# Picking one of the crystals of three elements by its density

The question was which of 11 crystals of three elements had a density of 5.452 g/cm³, within 0.400 g/cm³. We calculated the density one candidate at a time, with PBE in Quantum ESPRESSO. The mean atomic mass did not need calculating. It was known for all candidates, as follows.

```
candidate          mean atomic mass (u)
Si7SnC8 (P3m1)                    25.71
In3Au8Bi (P-6m2)                 177.43
TiTaRu2 (Heusler)                107.74
TaAlRu2 (Heusler)                102.52
AlIn4P5 (I-4)                     64.11
ZnCd3S4 (P-43m)                   66.36
Na3SI (Pm-3m)                     45.59
Li4S3O (P3m1)                     17.49
CsMnI3 (P6_3/mmc)                113.71
Mg4Se3S (Pm-3m)                   45.77
InNiCu (P3m1)                     79.02
```

Earlier results for crystals of three elements showed a pattern. Those with a higher mean atomic mass mostly had a higher density. This guided the choice.

A first calculation on Na3SI gave a density of 2.497 g/cm³.

This was too low. We picked InNiCu, with a higher mean atomic mass of 79.02 u. The result was 8.923 g/cm³.

We drew a straight line through the last two results. It reached the target at a mean atomic mass of about 60.96 u. The closest remaining candidate was AlIn4P5 (64.11 u). It gave 4.226 g/cm³.

From the last two results, a straight line pointed to a mean atomic mass near 68.00 u. We took ZnCd3S4, whose mean atomic mass was 66.36 u. It gave 4.494 g/cm³.

The search ended without a match. The results so far and the search rule put the wanted mean atomic mass between 66.36 u and 79.02 u. No untried candidate lay in that range. The closest result was that of ZnCd3S4, at 4.494 g/cm³.